Which biaxial strain in the (001) plane gives Si7C (Cm) the wanted in-plane stress?

For Si7C (Cm), the task is to find the biaxial strain in the (001) plane at which the in-plane stress comes to −3.37 GPa, give or take 0.30 GPa. The runs were done with PBEsol in the unnamed plane-wave code. One thing to be aware of is that the setting cannot be varied freely. Runs are possible at -1.5, -0.75, +0.75 and +1.5 % and at no other values.

The first run, at +1.5 %, gives 2.98 GPa. The current result is too high, and more stretching needs more tensile stress. Putting those two together, the next setting to try was −0.75 %. It gave −1.60 GPa. From the last two runs, a linear estimate gives about −1.62 %. Taking the nearest available setting, −1.5 %, the result is −3.17 GPa. That is within the tolerance, so the search stops here.